Which of 10 crystals of space group P-3m1 that contain arsenic has a density of 4.59 g/cm³, within 0.10 g/cm³? The density is calculated for one candidate at a time, with PBE in VASP 6.6.1. For every candidate, the mean atomic mass is already available:

| candidate | mean atomic mass (u) |
|---|---|
| VMnAs2 | 63.93 |
| Hf2As2S | 107.78 |
| Ag3Bi2AsS6 | 84.07 |
| MnNiAs2 | 65.87 |
| Nb2AlAsS4 | 51.99 |
| BaMg2As2 | 67.16 |
| CoAgAs2 | 79.16 |
| SrMg2As2 | 57.21 |
| SrZn2As2 | 73.64 |
| Mg2CdAs2 | 62.17 |

The rule for crystals of space group P-3m1 that contain arsenic is simple. A higher mean atomic mass mostly comes with a higher density. So mean atomic mass guides the search.

The first candidate is MnNiAs2. Its density comes out as 7.31 g/cm³.

The result is above the target. We pick a crystal with a lower mean atomic mass. This is Nb2AlAsS4, at 51.99 u. It gives 4.58 g/cm³.

So this is the crystal we wanted. It meets 4.59 g/cm³.